### BiSbTe2Se (single layer): the biaxial strain in its plane that gives a chosen minimum direct gap

At which biaxial strain in its plane does the minimum direct gap of BiSbTe2Se (single layer) reach 1.42 eV, within 0.01 eV? Calculations with HSEsol in VASP answer this. The crystal structures had been relaxed beforehand with PBE. Calculations can be done at -1, 0, +1 and +2 % and at no other setting.

At −1 %, the first run gives 1.46 eV. A value that is too high at the outermost setting leaves a single direction open. The search therefore continues with 0 % and obtains 1.42 eV. The result lies close enough to 1.42 eV, so the search stops after two runs.